Which of 10 crystals of four elements has a Debye temperature of 237.8 K, to within 10.0 K? Candidates are calculated one after another with SevenNet-0 in SevenNet. Previous calculations give the following values of the mean nearest-neighbour distance for the candidates.

```
candidate   structure  mean nearest-neighbour distance (Å)
MnZnCo2F8          Pm                                 2.07
SrHf2PbO6       Fm-3m                                 2.25
ScGeSbTe4        Cmme                                 2.96
HfIn2GeO7          Cm                                 1.90
HfTiNbN3         P3m1                                 2.18
YFeNiPt3        P-6m2                                 2.66
HfCo2NiSi4         Pm                                 2.37
GaIn2As2P       I-4m2                                 2.55
ScAlCu2O4       P-3m1                                 1.90
MnInAsSe          R3m                                 2.61
```

In earlier results for crystals of four elements, those with a larger mean nearest-neighbour distance have, for the most part, a lower Debye temperature. The selection of candidates takes this into account.

Calculated first, ScAlCu2O4 gives a Debye temperature of 481.1 K.

That is too high, so the next candidate has a larger mean nearest-neighbour distance: YFeNiPt3, at 2.66 Å. It gives 247.0 K.

The deviation from the target is within the tolerance, which identifies this crystal as the one sought.